# Locating the biaxial strain in the (100) plane that yields a desired mean nearest-neighbour distance for Si5SnC6 (C2)

We determine the biaxial strain in the (100) plane at which Si5SnC6 (C2) attains a mean nearest-neighbour distance of 1.936 Å to within 0.001 Å, using SevenNet-0 in SevenNet 0.13.0. The accessible settings are restricted to 0, +0.8, +1.6 and +2.4 %.

A first calculation at +0.8 % returns 1.926 Å. +1.6 % is chosen next because the value is too low and stretching a crystal usually moves its atoms apart. This run gives 1.931 Å. Drawing a straight line through the last two results points to about +2.40 %. The run at +2.4 %, closest to this, gives 1.936 Å. This lies within the tolerance, and the search ends after three runs.